Among 9 crystals that contain antimony, which one reaches a minimum direct gap of 0.6 eV, within 0.1 eV? Candidates are calculated one by one with r2SCAN+D3(BJ) in VASP 6.6.1. All calculations start from structures already relaxed with r2SCAN. Below is the mean atomic mass of each candidate, which is known in advance.

| candidate | structure | mean atomic mass (u) |
|---|---|---|
| AlGa2InSb4 | P3m1 | 96.04 |
| Al5Sb3As2 | R3m | 65.00 |
| Al3Sb2P | Imm2 | 59.24 |
| Ga6SbAs2P3 | Cm | 65.24 |
| BeSnSb2 | I-42d | 92.81 |
| CdSbS2Br | C2/m | 75.64 |
| B2SbAs | Pm | 54.58 |
| Sb2O3 | Pccn | 58.30 |
| GaIn2SbAs2 | Imm2 | 95.16 |

To pick the next candidate, it helps that earlier results for crystals that contain antimony show the minimum direct gap mostly falling as the mean atomic mass rises: a higher mean atomic mass tends to mean a smaller minimum direct gap. Starting with Al3Sb2P, the result is 1.2 eV. With the last result too high, CdSbS2Br follows (mean atomic mass 75.64 u, which is higher), and it gives 1.9 eV. Against expectation, CdSbS2Br lands further from the target, which shows that mean atomic mass isn't the only factor. To bring the value down, GaIn2SbAs2 is next, as its mean atomic mass is higher (95.16 u). The result is 0.2 eV. Based on a straight line through the previous two results, a mean atomic mass of about 90.57 u should do it. That makes BeSnSb2 (92.81 u) the best choice left, and it gives 0.5 eV. This crystal matches 0.6 eV within tolerance, which ends the search.